This search determines the biaxial strain in the (001) plane that brings the mean nearest-neighbour distance of NbMo3Se8 (Pmm2) to 2.529 Å, within 0.001 Å. Calculations use r2SCAN+D3(BJ) and are performed in VASP 6.6.1. Runs are available only at the following settings: -2.25, -1.5, -0.75 and 0 %.

Starting at 0 %, the result is 2.537 Å.
As stretching a crystal usually moves its atoms apart, a value that is too high indicates on which side to continue. The next run uses -1.5 % and yields 2.529 Å.
The search is terminated: the tolerance is satisfied after two runs.